We search 11 crystals of space group P-3m1 for a density of 2.18 g/cm³, allowing 0.20 g/cm³ either way. One candidate at a time, the density is calculated with PET-OMAD-S+D3(BJ) in UPET. The table below lists the mean atomic mass of each candidate, which is already known.

| candidate | mean atomic mass (u) |
|---|---|
| Li2ScRhO4 | 28 |
| MoTeS | 85 |
| PbBi4Te7 | 161 |
| Mg2Al2Se5 | 55 |
| AlBN2 | 16 |
| BiSe | 144 |
| Y3Sc2InN6 | 46 |
| Mo2Se3S | 77 |
| MgAl2SiO6 | 20 |
| BaCa2F6 | 37 |
| Li2GaRhO4 | 31 |

We can use what earlier results tell us about crystals of space group P-3m1. In these, the ones with a higher mean atomic mass mostly also have a higher density, and this steers the search.

The search opens with Mo2Se3S, whose calculated density is 7.07 g/cm³. That is too high, so next we take a crystal with a lower mean atomic mass: AlBN2, whose mean atomic mass is 16 u. It gives 2.26 g/cm³. This is the crystal we were looking for.